The task is to find the biaxial strain in the (001) plane at which TaNbCr4 (F-43m) has a strain normal to the plane of 1.208 %, within 0.300 %. For this, calculations are made with SevenNet-l3i5 in SevenNet. It should be kept in mind that runs are possible at -2, -1, +1 and +2 % and at no other settings.

A value of 2.802 % is found in the first run, which is made at −2 %. A value that is too high has been obtained. As a crystal that is stretched in a plane usually gets thinner across it, the next run is made at +1 %. This run yields −1.317 %. By a linear estimate through the last two points, about −0.8 % would be needed. The run is therefore made at −1 %, the nearest available setting, and gives 1.374 %. The required accuracy has been reached, and the search is finished with three runs.

For reference, every run made so far is given below, in order.

| strain (%) | normal strain (%) |
|---|---|
| −2 | 2.802 |
| 1 | −1.317 |
| −1 | 1.374 |